Among 14 crystals of three elements, I look for one with a maximum zone-centre phonon frequency without LO shift of 1080.50 cm⁻¹, within 30.00 cm⁻¹, calculating one candidate at a time with PET-OMAD-S in UPET 0.3.1. We already have the mean nearest-neighbour distance for every candidate from earlier calculations. They are:

| candidate | mean nearest-neighbour distance (Å) |
|---|---|
| Sc3TlC (Pm-3m) | 2.436 |
| Tl2SnSe3 (P-1) | 2.734 |
| GaCu6Sn (Pmm2) | 2.564 |
| In5P3N2 (Imm2) | 2.313 |
| Sc6AlN7 (R-3m) | 2.198 |
| CaCN2 (R-3m) | 1.536 |
| AlCu2Ag (Pm) | 2.565 |
| CdSiN2 (P3m1) | 1.833 |
| MgCd2S3 (P3m1) | 2.483 |
| InTlTe2 (I4/mcm) | 3.008 |
| Si3GeSn2 (P3m1) | 2.484 |
| GaAgO2 (I-42d) | 1.975 |
| Ti2WN3 (I4/mmm) | 2.102 |
| TiMoN (I-4m2) | 2.025 |

Among crystals of three elements, a larger mean nearest-neighbour distance mostly goes with a lower maximum zone-centre phonon frequency without LO shift, according to earlier results. That guides which candidate I try. I start with MgCd2S3, which gives 351.40 cm⁻¹. That is too low, so I take a crystal with a smaller mean nearest-neighbour distance next: CdSiN2, whose mean nearest-neighbour distance is 1.833 Å. It gives 1064.19 cm⁻¹. This meets the target 1080.50 cm⁻¹ within the tolerance, and the search ends with this crystal.